## AlSb (zinc blende): mean nearest-neighbour distance against pressure

Task: find the pressure at which the mean nearest-neighbour distance of AlSb (zinc blende) reaches 2.67 Å, within 0.01 Å. Calculations with PET-OMat-S in UPET 0.3.1. Runs are available only at 0, 1.5, 3 and 4.5 GPa.

Initial setting 3 GPa, result 2.65 Å. The result is too low, and pressure usually brings the atoms closer together. That points to 0 GPa, which was run next and gives 2.70 Å. Estimate by straight line: 1.8 GPa. Next run at 1.5 GPa: 2.67 Å. That meets the tolerance. No further runs needed.